What pressure puts the mean nearest-neighbour distance of TiPbSO2 (P4/mmm) at 2.224 Å? Within 0.002 Å is good enough. We try settings one by one with PBE in Quantum ESPRESSO. The choices are 0, 2.5, 5 and 7.5 GPa. Those are the only settings we can run.

Start with 0 GPa. It comes out at 2.250 Å. Our value is too high. Because pressure usually brings the atoms closer together, the next step is 2.5 GPa. It gives 2.236 Å.

A linear estimate from the last two runs says about 4.6 GPa. Closest available is 5 GPa. It gives 2.223 Å. Close enough to 2.224 Å. We can stop.